### Searching crystals that contain sodium for a target shear modulus

Which of 15 crystals that contain sodium has a shear modulus of 46 GPa, within 1 GPa? We calculate the shear modulus for one candidate at a time, with PET-OMat-S in UPET. We already know the mean nearest-neighbour distance of every candidate from earlier calculations. Here they are.

| candidate | mean nearest-neighbour distance (Å) |
|---|---|
| Na2PbPN (P4/mmm) | 2.5101 |
| NaSmNi4Si2 (P-6m2) | 2.4670 |
| NaSbSeS (R3m) | 2.8554 |
| NaAu2 (P6/mmm) | 2.8203 |
| NaNbCrS4 (P2/m) | 2.4875 |
| CsNaNbSe2 (P3m1) | 2.8911 |
| NaFeBi2O6 (R3) | 2.1248 |
| NaYCo4O8 (F-43m) | 1.9679 |
| Na6LiAgS4 (C2/m) | 2.5715 |
| NaCdAu2Ge2 (Imm2) | 2.7479 |
| NaSi5 (P-42_1m) | 2.4248 |
| Na2VF6 (P-31m) | 1.9874 |
| Cs2NaInF6 (Fm-3m) | 2.3693 |
| Na3LiCl4 (Pm-3m) | 2.7947 |
| Na3SrYSe4 (P-43m) | 2.8549 |

The choice follows a trend from earlier results for crystals that contain sodium: a larger mean nearest-neighbour distance mostly comes with a lower shear modulus.

The search begins with NaSbSeS, at a shear modulus of 21 GPa.

This is too low. So we pick a crystal with a smaller mean nearest-neighbour distance: NaFeBi2O6, with 2.1248 Å. It gives 46 GPa.

This crystal meets the target. No further calculation is needed.